Which of 9 crystals of space group Pmmn reaches a formation energy of -1.337 eV/atom, within 0.080 eV/atom? We answer this with PBEsol in VASP 6.6.1, calculating one candidate at a time. Earlier calculations supply these values of the mean nearest-neighbour distance for the candidates:

| candidate | mean nearest-neighbour distance (Å) |
|---|---|
| MgSnO2 | 2.1480 |
| ScTaZnAs | 2.5909 |
| TiNb | 2.7036 |
| TiTa | 2.7401 |
| TiV | 2.5716 |
| HfSnO4 | 2.0404 |
| AgAu3 | 2.8564 |
| Au3Pb | 2.8501 |
| PtRu5 | 2.6170 |

In earlier results, crystals of space group Pmmn whose mean nearest-neighbour distance is larger mostly show a formation energy that is higher. The choice of candidates relies on this.

The search begins with TiV, which gives 0.153 eV/atom. Since the value is too high, we move to a smaller mean nearest-neighbour distance and calculate HfSnO4 (2.0404 Å), which yields -2.636 eV/atom. To raise the value, the next candidate is MgSnO2, with a larger mean nearest-neighbour distance of 2.1480 Å. It gives -1.781 eV/atom. After three runs, the search stops with no crystal found. The results and the search rule place the mean nearest-neighbour distance of the wanted crystal between 2.1480 Å and 2.5716 Å. No untried candidate lies in this interval. The nearest value comes from MgSnO2, with -1.781 eV/atom.